Biaxial strain in the (10-10) plane and the density of Ta5N6 (P6_3/mcm)

Calculations with MACE-MPA-0 in MACE show at which biaxial strain in the (10-10) plane the density of Ta5N6 (P6_3/mcm) comes to 13.05 g/cm³, within 0.04 g/cm³. Only the settings 0, +1.5, +3 and +4.5 % are available for runs.

We start at +3 %. The result is 12.82 g/cm³.

A value that is too low calls for a change of setting. Since stretching a crystal usually lowers its density, the change went toward +1.5 %. This gave 13.07 g/cm³.

This is within the tolerance, and the search ends.

The runs suggest, by interpolation, that 13.05 g/cm³ is reached exactly at about +1.62 %.